The aim is to identify, among 12 crystals of two elements, one with a band gap of 5.7 eV (within 0.4 eV), calculating candidates one after another with DD-r2SCANH in VASP 6.6.1. All crystal structures were relaxed beforehand with HSE06+D3. Below, the candidates are listed together with their mean atomic mass, which is known beforehand.

```
candidate  structure  mean atomic mass (u)
Se2C            Pa-3                 56.65
MoSe2       P6_3/mmc                 84.63
Se2C            Cmce                 56.65
MoS2             R3m                 53.36
WSe2        P6_3/mmc                113.93
CS2           rutile                 25.38
CS2             Pnma                 25.38
CO2             Pnma                 14.67
CO2             Cmce                 14.67
Te2C            Pnma                 89.07
Te2C            Pa-3                 89.07
Se2C            Pnma                 56.65
```

Among crystals of two elements, a higher mean atomic mass has mostly gone with a smaller band gap in earlier results, and the choice of candidates follows this trend.

For MoS2, the first candidate, the result is 1.5 eV.

Since the value is below the target, the next choice is CO2 (Pnma), whose mean atomic mass is lower at 14.67 u. The result is 12.0 eV.

As the value is above the target, CS2 (rutile) is chosen next for its higher mean atomic mass of 25.38 u, and it gives 5.8 eV.

The search thus ends with this crystal, which meets the target within the tolerance.